Among 10 crystals that contain indium, which one has a bulk modulus of 80.35 GPa, within 5.00 GPa? WC calculations in SIESTA are run for one candidate at a time.

Formation energy for each candidate, from earlier calculations:

```
candidate    structure  formation energy (eV/atom)
In4Sb3P          P-4m2                     -0.0681
GaIn3Sb4         P-43m                     -0.0787
InAu2Sn          P-6m2                     -0.1417
InSb       zinc blende                     -0.0785
Al3InP4          P-43m                     -0.4915
ScInN2          P4/mmm                     -1.0892
Ga3InSb4         P-43m                     -0.0963
In2HgTe4         I-42m                     -0.2723
YIn2N3           P-3m1                     -0.7127
InAgSeS            R3m                     -0.3896
```

For crystals that contain indium, earlier results indicate that the bulk modulus is mostly lower where the formation energy is higher. The search uses this to decide which candidate to try. Starting with InSb gives a bulk modulus of 44.09 GPa. That is too low. So the next candidate has a lower formation energy: In2HgTe4, with -0.2723 eV/atom. It gives 32.77 GPa. The rule of thumb fails for In2HgTe4. Its result lies further from the target. Other things than the formation energy matter too. Search continues. With the result too low, the search moved to a lower formation energy: Al3InP4 (-0.4915 eV/atom), which gave 79.55 GPa. That matches 80.35 GPa. Search done after three runs.